### Mean nearest-neighbour distance of Zn2GeSnO6 (R3) as a function of strain along [0001] under uniaxial stress

Task: find the strain along [0001] under uniaxial stress at which Zn2GeSnO6 (R3) has a mean nearest-neighbour distance of 1.947 Å, within 0.001 Å. The runs use PBEsol in VASP 6.6.1. Runs are possible only at -1.5, 0, +1.5 and +3 %.

Start at 0 %. The result is 1.944 Å. The value so far is too low. We know that stretching a crystal usually moves its atoms apart. So the next setting is +1.5 %. It gives 1.947 Å. The value lies within the tolerance, so we stop.